The density of ZrSi2GeSn2N8 (Pm) as the strain along [001] under uniaxial stress is varied

Our question concerns ZrSi2GeSn2N8 (Pm): what strain along [001] under uniaxial stress brings its density to 5.08 g/cm³, give or take 0.01 g/cm³? To find out, we run LDA calculations in SIESTA. Only -4.5, -3, -1.5 and 0 % are available as settings for the runs, and any answer must be chosen from among them.

As a starting point we take 0 %, and the result is 4.98 g/cm³. Since the value is too low and stretching a crystal usually lowers its density, there is no need to test settings on the other side. The next run, at -3 %, produces 5.04 g/cm³.

Fitting a straight line through the last two runs, we expect the target at about -5.0 %, so the next run is at -4.5 %, the nearest possible setting. It gives 5.08 g/cm³. That is close enough to the target of 5.08 g/cm³, and the search stops after three runs.